Search over share of Zn replaced by Ga for a set maximum gap near the Fermi level in MgZn2O3 (Cm)

This search looks for the share of Zn replaced by Ga giving MgZn2O3 (Cm) a maximum gap near the Fermi level of 1.371 eV, with a tolerance of 0.020 eV. Each run is a PBEsol calculation in VASP 6.6.1. Runs can only be done at 0, 8.33, 12.5 and 25 %. Nothing in between is available.

Starting at 8.33 %, the result is 1.261 eV.

Too low so far. A second run at 25 % is needed to see which way to move. Result: 0.950 eV.

On a straight line through the last two results, the target would lie at about 2.4 %. The nearest setting to hand is 0 %. It gives 1.378 eV.

That is near enough to 1.371 eV. Search finished after three runs.

Full list of runs, earliest at the top:

| share replaced (%) | max. gap near the Fermi level (eV) |
|---|---|
| 8.33 | 1.261 |
| 25 | 0.950 |
| 0 | 1.378 |